LDA calculations in GPAW 26.7.0, one candidate at a time, seek an electron affinity of 4.005 eV (within 0.090 eV) among 10 films that contain chlorine. All calculations use structures relaxed earlier with PBEsol. The band gap of each candidate is known from earlier calculations:

```
candidate         crystal structure                     film  band gap (eV)
Na4H2BrCl(11-20)                  –   7 Å, Br at the surface          3.179
K3Se2Cl3O7(010)                   –   8 Å, Se at the surface          2.316
Na2HCl(11-20)                     –   7 Å, Cl at the surface          3.211
Ba2Ca3Cl10(001)                   –  10 Å, Ba at the surface          4.075
K3S2Cl3O7(010)                    –    8 Å, S at the surface          3.306
Mg2BrCl3(11-20)               P-6m2                   10.8 Å          2.541
Mg3H2Cl4(100)                I4/mmm                   14.6 Å          3.673
Mg2PCl(11-20)                 P-6m2                   11.2 Å          1.341
Mg2AsCl(11-20)                  R3m                   10.9 Å          0.652
PbCl2(010)                     Pnma                    4.5 Å          2.984
```

In earlier results for films that contain chlorine, the electron affinity is mostly smaller where the band gap is larger. Candidates are chosen accordingly.

For Mg3H2Cl4(100), the first candidate, the electron affinity is 3.815 eV.

Too low. Next is K3S2Cl3O7(010), whose band gap is smaller at 3.306 eV, giving 3.027 eV.

The result for K3S2Cl3O7(010) moved away from the target, against the rule of thumb, so band gap is not all that counts. The search goes on. Since the value is too low, the search moves to a smaller band gap: K3Se2Cl3O7(010) (2.316 eV), giving 3.649 eV.

The last two results, joined by a straight line, reach the target at a band gap of about 1.749 eV. Of the remaining crystals, Mg2PCl(11-20) with 1.341 eV is closest. It gives 3.785 eV.

The result is too low, so Mg2AsCl(11-20) follows, with a smaller band gap of 0.652 eV. It yields 4.073 eV.

With the result inside the tolerance of the target, this crystal is the one sought. The search took five runs.